**Search over strain along [1-100] under uniaxial stress for the target minimum direct gap of WSeS (P-3m1)**

For WSeS (P-3m1), we vary the strain along [1-100] under uniaxial stress and calculate the minimum direct gap with PBE+D3(BJ) in VASP 6.6.1 until it meets 0.800 eV, within 0.010 eV. The available runs cover -1.2, 0, +1.2 and +2.4 % and no other settings.

We start at 0 % and obtain 0.946 eV. The value lies above the target. A single run gives no direction, so we try -1.2 % next and obtain 1.018 eV. A straight line through the last two runs reaches the target at about +2.4 %. The nearest available setting is +2.4 %, which gives 0.804 eV. With the result inside the tolerance around the target of 0.800 eV, the search finishes after three runs.